The biaxial strain in the (001) plane that brings the basal-plane phonon-limited resistivity at 300 K of Mo (bcc) to 5.03 μΩ cm ± 0.03 μΩ cm is sought, using PBEsol in the unnamed code. The answer must come from runs at -1.6, -0.8, +0.8 and +1.6 %, since these are the only settings that can be computed.

The search begins at +1.6 %, with a result of 5.95 μΩ cm. The first run already used a setting at the end of the range, and its value came out too high. That leaves only the settings on one side of it, so the next run uses +0.8 %. It gives 5.58 μΩ cm.

From a straight line through the last two points, the target lies near -0.39 %. At -0.8 %, the nearest setting, the result is 5.11 μΩ cm. Right direction, too short a step. At -1.6 % the result is 5.03 μΩ cm. That meets the target within the tolerance. The search stops here after four runs.